Which of 8 films that contain tellurium has a minimum direct gap of 1.93 eV, within 0.06 eV? To find out, we calculate the minimum direct gap with PBEsol+D3 in SIESTA, one candidate at a time.

For each candidate, the mean nearest-neighbour distance is known from previous calculations. These values are collected here.

| candidate | crystal structure | film | mean nearest-neighbour distance (Å) |
|---|---|---|---|
| ZnTe(10-10) | – | 7 Å, Te at the surface | 2.581 |
| ZnHg2Te3(010) | Imm2 | 20.6 Å | 2.697 |
| Zn2TeSe(10-10) | – | 7 Å, Se at the surface | 2.459 |
| CdTe(11-20) | wurtzite | 9.2 Å | 2.766 |
| HgCdTe2(100) | Pmn2_1 | 4.6 Å | 2.750 |
| Zn3Te2Se(11-20) | P3m1 | 4.3 Å | 2.503 |
| HgTe(10-10) | wurtzite | 16.0 Å | 2.777 |
| Hg5TeSe4(100) | I-4m2 | 6.6 Å | 2.656 |

For films that contain tellurium, earlier results show that the mean nearest-neighbour distance and the minimum direct gap mostly move in opposite directions, so that a larger mean nearest-neighbour distance goes with a smaller minimum direct gap. We used this trend to pick the next candidate.

Our first choice is ZnHg2Te3(010), with a calculated minimum direct gap of 0.62 eV. This is too low, so we next take a crystal with a smaller mean nearest-neighbour distance: Zn3Te2Se(11-20), whose mean nearest-neighbour distance is 2.503 Å. It gives 2.67 eV. From a linear estimate based on the last two results, a mean nearest-neighbour distance of about 2.573 Å should reach the target. The best match left is ZnTe(10-10), at 2.581 Å, which gives 1.94 eV. This crystal fulfils the target of 1.93 eV. It is the one we were looking for, found after three runs.